At what strain along [110] under uniaxial stress does the refractive index at 589 nm of ZnCu2GeS4 (I-4) come to 2.879, within 0.005? To answer this, we carried out PBEsol calculations with GPAW 26.7.0. Runs could be performed only at -3, -2, -1 and 0 %.

At 0 %, the first calculation yields 2.785. Because the first run was made at an extreme setting and its value came out too low, the search can move in one direction only. With -1 %, the result is 2.812. A straight line through the last two runs reaches the target at about -3.5 %. The nearest available setting is -3 %, which gives 2.881. With this, the target of 2.879 is met within the tolerance, and the search is finished after three runs.